Finding a target formation energy among crystals that contain lithium

Among 10 crystals that contain lithium, we look for a formation energy of -2.29 eV/atom, within 0.07 eV/atom. Calculations with PBE in Quantum ESPRESSO test the candidates one after another. Each candidate has a known volume per atom. These values come from earlier calculations and are listed below.

```
candidate   structure  volume per atom (Å³)
Li3Bi           Fm-3m                 18.93
Li2Pt          P6/mmm                 13.58
LiV2O4         P2_1/m                 11.04
NaLiCO3          C2/m                 11.49
LiCuHgI4         P222                 36.45
LiMoP2O8           P3                 15.81
Li2AlGaO4      C222_1                 11.16
Li2SO4         P2_1/c                 12.25
NaLiNb2Se6        R32                 23.71
NaLi3C2O6        C2/m                 11.66
```

We can use a trend here. Earlier results for crystals that contain lithium show that the formation energy is mostly higher where the volume per atom is larger. This points to the next candidate.

First up: Li2SO4, with a formation energy of -1.91 eV/atom. The value is above the target. Next is LiV2O4, with a smaller volume per atom of 11.04 Å³. It gives -2.28 eV/atom. The search ends with LiV2O4. Its value of -2.28 eV/atom lies within the tolerance. Total: two runs.